Controlling the strain normal to the plane of ZrHfSi2O8 (I-4m2) with the biaxial strain in the (001) plane

To find the biaxial strain in the (001) plane at which ZrHfSi2O8 (I-4m2) has a strain normal to the plane of -1.641 % (within 0.200 %), I ran MACE-MPA-0 calculations in MACE 0.3.16. Only -3, -1.5, +1.5 and +3 % are available as settings for the runs.

The first run is at +1.5 % and gives -0.867 %. So far the value is too high. The next setting follows from the fact that a crystal that is stretched in a plane usually gets thinner across it, which points to +3 %. Its result is -1.646 %. This is close enough to -1.641 %, and the search ends after two runs. The runs, interpolated, place exactly -1.641 % at around +2.99 %.